### Target minimum direct gap of Lu3CuTe2S3 (P-62m): search over biaxial strain in the (10-10) plane

Runs with PBE in GPAW 26.7.0 determine at which biaxial strain in the (10-10) plane the minimum direct gap of Lu3CuTe2S3 (P-62m) comes to 1.555 eV, within 0.010 eV. The available settings are limited to -3, -1.5, 0, +1.5 and +3 %.

At −1.5 % the result is 1.477 eV. This is too low, and one run does not show which way to go. A second run at +1.5 % gives 1.591 eV. By a straight line through the last two runs, the target lies near +0.6 %. At 0 %, the nearest available setting, the result is 1.548 eV. The result is within the tolerance, and the search stops.